Searching films that contain aluminium for a chosen band gap

This search runs through 13 films that contain aluminium, one r2SCAN+D3(BJ) calculation in the unnamed code at a time, until a band gap of 2.3 eV, within 0.2 eV, turns up. The table below shows the mean nearest-neighbour distance of every candidate, taken from earlier calculations.

```
candidate,crystal structure,film,mean nearest-neighbour distance (Å)
Y2ScAlO6(11-20),P-6m2,7.1 Å,1.96
HfAl2(10-10),P6_3/mmc,13.6 Å,2.71
AlGaInAs3(010),Imm2,8.3 Å,2.47
AlInBiAs(11-20),R3m,20.1 Å,2.56
AlGa2P3(100),Imm2,11.7 Å,2.33
GaAlN2(100),P-4m2,4.7 Å,1.84
Zn2Al7(10-10),P-31m,4.2 Å,2.77
Al3GaO6(11-20),R-3,9.8 Å,1.80
Al2O3(10-11),R-3c,7.9 Å,1.76
ScAl2InN4(11-20),P3m1,8.3 Å,1.93
Al2GaInN4(100),I-4,11.3 Å,1.88
Hf2AlPt2Sb(110),I-42d,8.8 Å,2.60
AlN(11-20),P6_3/mmc,5.0 Å,1.87
```

Earlier results for films that contain aluminium show that those with a larger mean nearest-neighbour distance mostly have a smaller band gap. This trend guides the choice of candidates.

AlGaInAs3(010) goes first, with a band gap of 1.3 eV. Too low. We turn to Y2ScAlO6(11-20), whose mean nearest-neighbour distance is smaller at 1.96 Å, and obtain 3.7 eV. On a straight line, the target sits at a mean nearest-neighbour distance around 2.26 Å. We pick AlGa2P3(100), whose mean nearest-neighbour distance of 2.33 Å comes closest, and obtain 1.5 eV. For a crystal that meets the target of 2.3 eV, the results and the search rule call for a mean nearest-neighbour distance from 1.96 Å to 2.33 Å. That is where the search stops, because no untried candidate falls in the range. The closest value so far, 1.5 eV, belongs to AlGa2P3(100).